To find the biaxial strain in the (0001) plane at which Ga8Se7S (P3m1) has a mean nearest-neighbour distance of 2.4228 Å (within 0.0010 Å), I ran a series of PBE+D3(BJ) calculations with VASP. We can run the calculation at -3.6, -2.4, -1.2 and 0 % and at no other setting.

The first run, at 0 %, gives 2.4484 Å. Because stretching a crystal usually moves its atoms apart, a result that is too high points toward -1.2 %. Running that setting gives 2.4402 Å. A straight line through the last two runs reaches the target at about -3.7 %. The nearest available setting is -3.6 %, which gives 2.4235 Å. That is within the tolerance of the target, so the search stops here.